This search covers 9 crystals of space group Cm. It looks for a minimum optical phonon frequency of 54.63 cm⁻¹, within 2.00 cm⁻¹. Each run is a PET-OMat-S calculation in UPET 0.3.1 for a single candidate.

Known values of the bulk modulus from earlier calculations are listed for all candidates.

```
candidate   bulk modulus (GPa)
BaSrCd4Si4               50.27
Co2NiRuSi8              154.64
Al5Cu4Au                107.95
CoRu                    193.28
MgZn2HgTe4               37.37
Al4Ni4CuIr              169.78
GaInS3                   23.37
Mg5Se2S3                 49.94
ScAlIn2N4               136.65
```

Earlier results for crystals of space group Cm show a trend. Those with a higher bulk modulus mostly have a higher minimum optical phonon frequency. This guides the choice of candidates.

Run 1: Co2NiRuSi8. Result: 79.69 cm⁻¹. The last result is too high. A crystal with a lower bulk modulus is next. This is Al5Cu4Au, with a bulk modulus of 107.95 GPa. It gives 75.59 cm⁻¹. Since the value is too high, BaSrCd4Si4 follows. Its bulk modulus of 50.27 GPa is lower. The calculation gives 53.37 cm⁻¹. The tolerance is met. This crystal is the result of the search.